## Setting the volume per atom of FeNi (P4/mmm) through the biaxial strain in the (001) plane

The biaxial strain in the (001) plane is sought at which the volume per atom of FeNi (P4/mmm) reaches 10.57 Å³, within 0.02 Å³. This is answered by calculations with AM05 in SIESTA 5.4.2. Calculations can be carried out at -1, 0, +1 and +2 %, and at no other settings.

The first run is made at 0 %. It gives 10.68 Å³.

-1 % is chosen next. The reason is that the current value is too high and stretching a crystal usually gives it more volume. The run at -1 % gives 10.58 Å³. The target of 10.57 Å³ is therefore reached within the tolerance. The search stops here.